The question here is at which biaxial strain in the (0001) plane the volume per atom of Mg2Ag2CO (R3m) reaches 15.08 Å³, within 0.02 Å³. I answer it with calculations using PBEsol in SIESTA 5.4.2. The setup allows runs at -0.8, 0, +0.8 and +1.6 %, with no settings in between or beyond these.

I start at +1.6 %, which gives 15.21 Å³. The value so far is too high. Since stretching a crystal usually gives it more volume, the next run moves to +0.8 %, which gives 15.09 Å³. The result is within the tolerance, so no further runs are needed. The search took two runs in total.